Calculations with LDA in CP2K determine the strain along [001] under uniaxial stress at which the mean nearest-neighbour distance of TiMoN (I-4m2) comes to 2.0481 Å, within 0.0010 Å. The choice of setting is restricted to -1, 0, +1 and +2 %.

At +1 %, the first result is 2.0629 Å. The value so far is too high. Since stretching a crystal usually moves its atoms apart, the next setting is 0 %, which gives 2.0554 Å. A straight line through the last two runs reaches the target at about -1.0 %. The nearest available setting, -1 %, gives 2.0476 Å. This meets the target within the tolerance, and no further runs are needed.